I want the share of Ti replaced by Hf that brings the density of ZrTi3O8 (C222) to 6.34 g/cm³, within 0.20 g/cm³, and I find it through PBE+U calculations in SIESTA 5.4.2. The available settings are 0, 33.3, 66.7 and 100 %. I cannot run the calculation at any other value.

The run at 33.3 % comes first and gives 5.14 g/cm³. Since the result is too low and one point does not show the direction, I add a run at 100 %. It yields 7.26 g/cm³. Drawing a straight line through the last two points, I expect the target at about 71 %. The run at 66.7 %, the nearest setting, gives 6.24 g/cm³. The search is complete after three runs, as the result falls within the tolerance.